### Locating the share of Sn replaced by Pt at which SnS2 (CdI2 type) attains a given band gap

At which share of Sn replaced by Pt does the band gap of SnS2 (CdI2 type) come to 1.045 eV, within 0.050 eV? This was determined from r2SCAN+D3(BJ) calculations performed in the unnamed code. Runs are available at 0, 25, 50, 75 and 100 % and at no other settings.

The first run was performed at 50 % and gave 1.220 eV. The result lies above the target. To establish the trend, a second point was calculated at 75 %, giving 1.040 eV. The result is within the tolerance, and no further runs were needed. In total the search took two runs.